## KPH2SO3 (Cm): finding the biaxial strain in the (100) plane that gives a target band gap

Using rSCAN in GPAW, we searched for the biaxial strain in the (100) plane at which KPH2SO3 (Cm) has a band gap of 5.229 eV, within 0.006 eV. The crystal structures had been relaxed beforehand with PBEsol. Only 0, +1, +2 and +3 % are available as settings for the runs.

The first run, at 0 %, gives 5.275 eV. An extreme setting was tried first. It gave a value that was too high, which left settings on one side only. The second run, with +1 %, gave 5.233 eV. The search stops here, since the result matches 5.229 eV within the tolerance.